Using VASP with PBEsol, I determine at which biaxial strain in the (111) plane the mean nearest-neighbour distance of VTlAgF6 (F-43m) is 2.0220 Å, to within 0.0010 Å. The protocol allows runs at -4.5, -3, -1.5 and 0 % and at no other settings.

The first run, at −3 %, gives 2.0280 Å. So far the value is too high. It is known that stretching a crystal usually moves its atoms apart. I therefore choose −4.5 % as the next setting and obtain 2.0217 Å. This is within the tolerance, so I stop here.